The pressure at which SnO2 (P4_2/nmc) reaches a chosen band gap

This section determines the pressure for which SnO2 (P4_2/nmc) attains a band gap of 1.01 eV, to within 0.02 eV, using PBE calculations in the unnamed plane-wave code. Runs can be carried out only at -2, -1, 0, 0.3, 0.7, 1.5, 3, 5, 7.5 and 10 GPa, so the answer has to be found among these settings.

The initial run is made at 0 GPa and gives 0.79 eV. The result so far is too low, but with only one point the direction of change is not yet known. A second run at 0.3 GPa gives 0.80 eV.

By a linear estimate from the two most recent runs, the target lies at about 6.60 GPa. The calculation at the nearest available setting, 7.5 GPa, gives 1.01 eV. This result lies close enough to the target, so no further runs are needed.